**Which of the crystals that contain silicon has the wanted minimum direct gap**

A minimum direct gap of 3.1 eV, within 0.2 eV, is sought among 11 crystals that contain silicon. The minimum direct gap of each candidate is obtained separately from an HSE03 calculation in VASP. The geometries are taken from an earlier relaxation carried out with PBE. The following table lists the candidates with the mean atomic mass of each, taken as known.

```json
[
  {"candidate": "WSi2 (P6_422)", "mean atomic mass (u)": 80.00},
  {"candidate": "Si3Ge (P2_1/m)", "mean atomic mass (u)": 39.22},
  {"candidate": "HfSiO4 (C2)", "mean atomic mass (u)": 45.10},
  {"candidate": "ZrPtSi (half-Heusler)", "mean atomic mass (u)": 104.80},
  {"candidate": "Si5SnC6 (P3m1)", "mean atomic mass (u)": 27.60},
  {"candidate": "Si2GeC3 (P6_3mc)", "mean atomic mass (u)": 27.47},
  {"candidate": "TiSi2O6 (C2)", "mean atomic mass (u)": 22.23},
  {"candidate": "HfSiC2 (P6_3mc)", "mean atomic mass (u)": 57.65},
  {"candidate": "La3Si2N3O4 (Immm)", "mean atomic mass (u)": 48.24},
  {"candidate": "Si2GeSn3 (P3m1)", "mean atomic mass (u)": 80.82},
  {"candidate": "Si2GeN4 (P2_1/m)", "mean atomic mass (u)": 26.40}
]
```

The choice is guided by earlier results for crystals that contain silicon, in which the minimum direct gap mostly falls as the mean atomic mass rises. The crystal Si2GeC3 comes first, and its minimum direct gap turns out to be 4.0 eV. To bring the result down, a crystal with a higher mean atomic mass is needed, and Si3Ge, with a mean atomic mass of 39.22 u, gives 0.7 eV. A linear estimate through the previous two points places the target at a mean atomic mass near 30.67 u. Of the untried candidates, Si5SnC6 with 27.60 u lies closest and comes out at 3.1 eV. This result lies within the tolerance, and the crystal is the one sought.